## A search over crystals of the Cu3Au type for a given Debye temperature

Using PET-OMat-S in UPET, the Debye temperature of 12 crystals of the Cu3Au type is calculated one at a time until one comes to 304 K, within 10 K. Here is the volume per atom of each candidate, as known from earlier calculations:

| candidate | volume per atom (Å³) |
|---|---|
| ScPd3 | 16.1 |
| ScPt3 | 16.0 |
| PdRu3 | 14.1 |
| MnCo3 | 10.3 |
| FeIr3 | 13.9 |
| Ni3Si | 10.7 |
| LaSn3 | 27.9 |
| YGa3 | 19.8 |
| YNi3 | 14.2 |
| MgAu3 | 17.8 |
| PdPt3 | 15.5 |
| Co3Ir | 11.8 |

What helps here is that, for crystals of the Cu3Au type, earlier results show a larger volume per atom mostly going with a lower Debye temperature. I picked candidates on that basis. First came MnCo3. Its Debye temperature came out at 586 K. Too high, so the search moved to a larger volume per atom. The next candidate, YGa3 with 19.8 Å³, gave 278 K. A linear estimate from the last two results points to a volume per atom of about 19.0 Å³. I took MgAu3, the nearest of those left with 17.8 Å³, and got 151 K. Here the rule of thumb failed: MgAu3 moved the result away from the target. Other things besides the volume per atom play a part, and the search went on. Since the result is below the target, I moved to a smaller volume per atom and took Co3Ir (11.8 Å³), which gave 406 K. Drawing a straight line through the last two results, the target should lie near a volume per atom of 14.2 Å³. The closest remaining candidate is YNi3 (14.2 Å³), which gave 365 K. A straight line through the last two results puts the target at a volume per atom of about 17.8 Å³. Of the candidates left, ScPd3 comes nearest, at 16.1 Å³, and it gave 310 K. That matches the target of 304 K within the tolerance, so this is the crystal I was looking for. It took six runs to find it.